Sought is the share of As replaced by Bi at which AlAs (zinc blende) has a lattice parameter a of 5.6999 Å, within 0.0040 Å. Calculations with mBEEF in VASP 6.6.1 are used. Calculations can be carried out only at 0, 3.7, 6.25 and 12.5 %.

At 6.25 %, a value of 5.7127 Å is obtained.

The value is too high. To find which way to go, a run at 12.5 % is made, giving 5.7563 Å.

Linear estimation from the last two runs gives about 4.4 %. The run is made at 3.7 %, the closest available, with the result 5.6973 Å.

With this, 5.6999 Å is matched within the tolerance after three runs, and the search is closed.

The table below gives every run described above, in the sequence in which the runs were carried out.

```
share replaced (%)   a (Å)
6.25                5.7127
12.5                5.7563
3.7                 5.6973
```